Which of 11 crystals that contain antimony has a density of 8.615 g/cm³, within 0.200 g/cm³? We calculate the density one candidate at a time with r2SCAN in GPAW.

The table below lists the mean atomic mass of each candidate, which is already known:

| candidate | mean atomic mass (u) |
|---|---|
| In3Ag3BiSb (Pm) | 124.85 |
| Al2SbP (P-4m2) | 51.67 |
| In5Sb3P2 (Imm2) | 100.13 |
| Na6SbPTe8 (Amm2) | 81.97 |
| SbO2 (C2/c) | 51.25 |
| BiSb (rock salt) | 165.37 |
| SnPbBiSbCl2O4 (Amm2) | 79.15 |
| Au3SbO4 (P-43n) | 97.08 |
| PdPtSbI (P3m1) | 137.54 |
| Al4Bi2SbAs (P-42m) | 90.32 |
| Ga3In3Sb5As (Cm) | 103.11 |

Earlier results for crystals that contain antimony show that those with a higher mean atomic mass mostly have a higher density. This guides the choice of candidates. First, Al4Bi2SbAs: the result is 5.183 g/cm³. This is too low, so the next candidate has a higher mean atomic mass: PdPtSbI, with 137.54 u. It gives 9.792 g/cm³. From the last two results, a linear estimate points to a mean atomic mass of roughly 125.48 u. Among those left, In3Ag3BiSb is closest with 124.85 u. It returns 8.429 g/cm³. This is within the tolerance, so this crystal is the one sought.